### Search over strain along [010] under uniaxial stress for a chosen band gap in Al2Ga4As3P3 (Cm)

At which strain along [010] under uniaxial stress does the band gap of Al2Ga4As3P3 (Cm) come to 1.469 eV, within 0.020 eV? Calculations with HSE06@PBE in GPAW are used to answer this. Each structure had first been relaxed with PBE. Calculations are available only at the following settings: 0, +1, +2 and +3 %.

Starting at 0 %, the result is 1.708 eV. The search proceeds to +1 % and obtains 1.621 eV. This follows from the first run, made at the edge of the range, having returned too high a value, which left only one side to explore. A linear estimate based on the last two runs gives about +2.7 %. Taking the nearest available setting, +3 %, the result is 1.430 eV. The target is enclosed by the runs at +1 % and +3 %, so the search moves to +2 %. This gives 1.527 eV. The target of 1.469 eV is bracketed by the neighbouring settings +2 % and +3 %, but neither result lies within the tolerance. The closest is +3 %, which gives 1.430 eV. A linear interpolation between the two results suggests that the target would be reached at around +2.6 %. No setting is therefore selected.